The task is to find, among 14 crystals of space group Pm, one whose formation energy is -0.7953 eV/atom within 0.0900 eV/atom. Candidates are calculated one by one with r2SCAN+D3(BJ)-ATM, using the unnamed code. The following table gives the mean atomic mass, known already, for all candidates.

```
candidate,mean atomic mass (u)
ZrTiSe3S3,59.02
W4Te3Se5,126.08
TiSnSe2S2,64.77
GaIn3Sb2AsP,95.45
Si2GeSnO8,31.29
ZrTiS6,41.43
ZrHfSn2S8,63.63
Sn4Se7S,88.31
Al3GaSb2AsP,62.51
ReMoS4,68.40
LaBr2Cl,83.54
HfSi2GeO8,36.27
Mo4Te3Se5,96.79
WSeS,98.29
```

Earlier results for crystals of space group Pm show that those with a higher mean atomic mass mostly have a higher formation energy. This trend guides the choice of candidates.

The first candidate is TiSnSe2S2, whose formation energy comes out at -0.9080 eV/atom.

The result lies below the target. The next candidate therefore has a higher mean atomic mass, namely ReMoS4 at 68.40 u, and gives -0.7524 eV/atom.

Since this falls within the tolerance, the search is complete and this crystal is the answer.